A crystal with the wanted density among crystals of space group P2 that contain oxygen

The aim is to find, among 12 crystals of space group P2 that contain oxygen, one with a density of 6.076 g/cm³, within 0.100 g/cm³. We calculate the density for one candidate at a time with LDA in SIESTA 5.4.2.

For each candidate, the mean atomic mass is already available:

| candidate | mean atomic mass (u) |
|---|---|
| ScCuW2O8 | 50 |
| ZnCdW2O8 | 56 |
| ZrHfTiMoO8 | 45 |
| InCuW2O8 | 56 |
| ZnCdWMoO8 | 49 |
| ZrHfTiNbO8 | 45 |
| MgZnMo2O8 | 34 |
| AuMo2SbO8 | 53 |
| ZnCdMo2O8 | 41 |
| AlCuW2O8 | 49 |
| Sc2TaNbO8 | 41 |
| MgCdW2O8 | 53 |

Since earlier results for crystals of space group P2 that contain oxygen show a higher mean atomic mass mostly going with a higher density, the search follows that pattern when choosing candidates. A first calculation for ZnCdWMoO8 gives a density of 7.192 g/cm³. Since that is too high, we pick ZnCdMo2O8, whose mean atomic mass is lower at 41 u. Its result is 6.129 g/cm³. This is the crystal the search was after, found after two runs.